Which pressure puts the density of LiSiBO4 (I-4) at 2.756 g/cm³, within 0.030 g/cm³? Calculations with PET-OMat-S in UPET settle it. Runs are only available at 0, 5, 10 and 15 GPa.

A first run at 0 GPa gives 2.678 g/cm³. The value is too low, and since pressure raises the density, the next run uses 5 GPa. It gives 2.811 g/cm³. So the search ends without a match. Between neighbouring settings 0 GPa and 5 GPa the result passes 2.756 g/cm³, but neither is close enough. Best is 5 GPa, giving 2.811 g/cm³. Interpolating linearly, 2.756 g/cm³ would be reached at about 2.9 GPa.